## Which value of the pressure gives ZnHgSe2 (P3m1) the required volume per atom

Let us find the pressure at which ZnHgSe2 (P3m1) reaches a volume per atom of 24.99 Å³, to within 0.10 Å³. We try settings one at a time, calculating each with UPET at the PET-OMat-S level. Only the settings 0, 1.5, 3 and 4.5 GPa are open to us, so we work with these.

Run one is at 0 GPa and yields 27.10 Å³. The value so far is too high. Since pressure lowers the volume per atom, the next setting should be 1.5 GPa. It gives 26.30 Å³. Using a linear estimate through the last two points gives about 4.0 GPa. The nearest setting is 4.5 GPa, and there the value is 25.03 Å³. The result falls within the tolerance, so the search is finished after three runs.